# Finding the strain along [010] under uniaxial stress that gives Nb2C (Pnma) a chosen transverse strain

This part searches for a value of the strain along [010] under uniaxial stress that brings the transverse strain of Nb2C (Pnma) to 0.37 %. Results within 0.04 % count as a match. The method is PBEsol, and the program is GPAW. Results can be computed for -1.6, -0.8, +0.8 and +1.6 %, but not for any other setting.

A first run is made at -0.8 %. It gives 0.19 %.

So far the result is too low. Since a crystal that is stretched in one direction usually shrinks across it, the next setting should be -1.6 %. The run with -1.6 % gives 0.37 %.

The target of 0.37 % is met within the tolerance. The search took two runs.